Goal: a strain normal to the plane of 1.0 % (within 0.2 %) for Si2GeO6 (C222), reached by changing the biaxial strain in the (100) plane. Calculations were done with PBEsol in GPAW. Only the settings -2, -1, +1 and +2 % were available for the runs.

At +1 %, the first calculation gave -1.0 %.

Because a crystal that is stretched in a plane usually gets thinner across it and the last result was too low, the next setting followed directly: -1 %. Its run gave 1.0 %.

This was close enough to 1.0 %, which ended the search after two runs.